The question addressed was which of 13 crystals that contain indium would have a band gap of 2.80 eV with a tolerance of 0.10 eV. Calculations with r2SCAN in VASP were performed on one candidate at a time.

Previously calculated values of the formation energy for the candidates were as follows.

```
candidate,structure,formation energy (eV/atom)
InB2SbP2,P3m1,0.172
Al5InSbAs3P2,P1,-0.538
InAuPdSn,F-43m,-0.004
In3AgSbAsSe2,Pmm2,-0.396
In2CdS4,spinel,-0.811
Sc2AlIn3N6,Pm,-0.862
Sc6Al3Ga2InN12,P-1,-1.417
Al3In5P8,C2/m,-0.119
InAuTe2,R3m,-0.275
In4Br7,R-3m,-1.006
In2PO5,P-1,-2.137
AlGa3In2Sb5As,Cm,-0.236
ScInCu2S4,P222_1,-0.997
```

Earlier results for crystals that contain indium showed that those with a higher formation energy mostly had a smaller band gap, and this guided the choice of candidates.

Starting with InB2SbP2, the calculation gave 0.00 eV. Being too low, the result led to the choice of Sc6Al3Ga2InN12, a crystal with a lower formation energy of -1.417 eV/atom, which yielded 1.67 eV. The value lay below the target, so the search moved to a lower formation energy. For In2PO5, with -2.137 eV/atom, the calculation gave 2.74 eV. The crystal was therefore the one sought, and the search concluded.